Target effective hole mass within crystals that contain zinc: candidate search

Sought is the crystal among 9 crystals that contain zinc with an effective hole mass of 0.531 mₑ, within 0.020 mₑ. The effective hole mass is calculated one candidate at a time with mBJ in VASP. Structures relaxed beforehand with PBEsol were used. The minimum direct gap of each candidate is known from earlier calculations and is listed below.

```
candidate   structure  minimum direct gap (eV)
MgZnTl2H6       Fm-3m                    2.367
Zn2CdSe2S       I-4m2                    2.564
LiZnPSe4          I-4                    2.634
ZnPbSeS           R3m                    1.599
Mg2ZnCdSe4       P4mm                    1.665
Zn2HgTeSe2       P3m1                    1.121
MgZnSe2          P3m1                    3.098
MgZnPbS3         P3m1                    2.658
ScZnInO4          R3m                    3.409
```

For crystals that contain zinc, earlier calculations indicate that the effective hole mass is mostly larger where the minimum direct gap is larger. Candidates are selected with this in mind.

First, MgZnPbS3 is calculated. Its effective hole mass is 0.507 mₑ.

Too low. A larger minimum direct gap is chosen next, that of MgZnSe2 (3.098 eV), which yields 0.544 mₑ.

The search among the crystals ends here, since this one fulfils the condition.